The question is at which pressure the mean nearest-neighbour distance of Ni2CuSn (F-43m) reaches 2.550 Å, within 0.001 Å. Calculations with PBEsol in Quantum ESPRESSO 7.5 answer it. Only the settings 0, 1.5, 3, 4.5 and 6 GPa are available for runs.

Starting at 0 GPa gives a value of 2.558 Å.

The result up to now is too high. The relevant fact is that pressure usually brings the atoms closer together. This points toward 1.5 GPa. At 1.5 GPa the value is 2.550 Å. This is close enough to the target. No further runs are needed.